# Selecting one of the crystals that contain sulfur by its effective electron mass

The question here is which of 11 crystals that contain sulfur has an effective electron mass of 0.163 mₑ, to within 0.020 mₑ. I calculated the effective electron mass of the candidates one after another with LDA, using VASP. Before these calculations, I had relaxed all structures with PBE.

The minimum direct gap of every candidate is known from earlier calculations and is given in the following table.

```
candidate,structure,minimum direct gap (eV)
KNaH2S2,Pm,2.6
Al3GaS6,R3,1.9
HfS2O6,Pa-3,3.9
KIn2AgS4,I-4,0.8
Zn2Cd3HgS6,P3m1,0.5
Al2CS,P3m1,2.2
Zn2CdSe2S,Cm,0.7
ZnCd4S5,Imm2,0.9
Zn5TeSe3S,Imm2,0.7
Zn3CdSeS3,Cm,1.2
Y2SO2,P-3m1,3.1
```

Among crystals that contain sulfur, a larger minimum direct gap has in earlier calculations mostly gone together with a larger effective electron mass, and I relied on this to choose the next candidate. The search opened with KNaH2S2, which yielded 0.358 mₑ. This is too high, so I turned to a crystal with a smaller minimum direct gap: Al3GaS6, whose minimum direct gap is 1.9 eV. It gave 0.666 mₑ. The calculation for Al3GaS6 departs from the rule of thumb, moving away from the target. Other factors besides the minimum direct gap evidently play a role. I proceeded with the search. With the result too high, I selected Zn2Cd3HgS6, which has a smaller minimum direct gap of 0.5 eV. It yielded 0.084 mₑ. The value falls short of the target. I therefore chose a candidate with a larger minimum direct gap, namely KIn2AgS4 (0.8 eV), and obtained 0.153 mₑ. This agrees with 0.163 mₑ within the tolerance, so no further candidates needed to be examined.